Target: a lattice parameter c of 24.473 Å ± 0.040 Å for ZnPbSe2 (R3m). The setting varied is pressure, and each run is a PET-MAD-S 1.6 calculation in UPET. The available settings are limited to 0, 1.5, 3 and 4.5 GPa.

Run 1 is at 0 GPa and gives 24.908 Å.

The current value is too high, and pressure usually shortens the lattice parameters. The search therefore continued with 1.5 GPa, which produced 24.500 Å.

At 1.5 GPa, with 24.500 Å, the target of 24.473 Å is met. The search took two runs.